## The biaxial strain in the (001) plane at which Ti4C3N (Pm-3m) reaches a desired strain normal to the plane

This search asks which biaxial strain in the (001) plane gives Ti4C3N (Pm-3m) a strain normal to the plane of 0.6 %, to within 0.1 %. Each step is a GFN1-xTB calculation in tblite. Only the settings -1.6, -0.8, +0.8 and +1.6 % are available for calculation.

We start at +0.8 % and obtain -0.6 %.

The value so far is too low. Since a crystal that is stretched in a plane usually gets thinner across it, the next run moves to -0.8 %, which gives 0.6 %. The value falls inside the tolerance around the target, which ends the search after two runs.